Setting biaxial strain in the (0001) plane for a target in-plane stress in MgCo6Si4Ge2 (P3m1)

This entry seeks the biaxial strain in the (0001) plane at which MgCo6Si4Ge2 (P3m1) has an in-plane stress of -8.98 GPa. A deviation of 0.80 GPa is accepted. The runs use PBEsol in the unnamed plane-wave code. Each run must use one of the settings -2, -1, +1 and +2 %.

The first run, at +2 %, gives 7.61 GPa. It is known that more stretching needs more tensile stress. The value reached so far is too high. The next run therefore uses -1 %. Its result is -4.32 GPa. Drawing a straight line through the last two results gives about -2.2 %. The closest setting available is -2 %. It yields -9.01 GPa. The tolerance is met. The search is complete after three runs.

Every run is listed in the table that follows. The rows keep the order in which the runs were made.

| strain (%) | in-plane stress (GPa) |
|---|---|
| 2 | 7.61 |
| -1 | -4.32 |
| -2 | -9.01 |